The question addressed here is what pressure gives GaAlP2 (P-4m2) a band gap of 1.819 eV, to within 0.005 eV. Each step is a calculation with r2SCAN, carried out in VASP. The available settings are limited to 0, 1.5, 3 and 4.5 GPa.

Run 1 is at 0 GPa and gives 1.887 eV. The first run used a setting at one end of the available range, and its value was too high. Only settings on one side therefore remain, and the next is 3 GPa, which gives 1.833 eV.

Moving further in the same direction, to 4.5 GPa, gives 1.806 eV. No setting meets the target. The results for the neighbouring settings 3 GPa and 4.5 GPa lie either side of 1.819 eV, but neither falls within the tolerance. The closer of the two is 4.5 GPa, at 1.806 eV, and a straight line between them reaches 1.819 eV at about 3.8 GPa.